## Setting the uniaxial stress of LiAl (Fd-3m) by adjusting the strain along [110] under uniaxial stress

Using PET-OMat-S in UPET 0.3.1, we look for the strain along [110] under uniaxial stress that brings the uniaxial stress of LiAl (Fd-3m) to -0.862 GPa, within 0.200 GPa. Any answer must be taken from the settings that can actually be run, which are -2, -1, +1 and +2 %.

A first calculation at -2 % yields -1.632 GPa.
The value so far is too low. Since more stretching needs more tensile stress, the next run moves to -1 %, which gives -0.809 GPa.
That is within the tolerance, and the search is complete.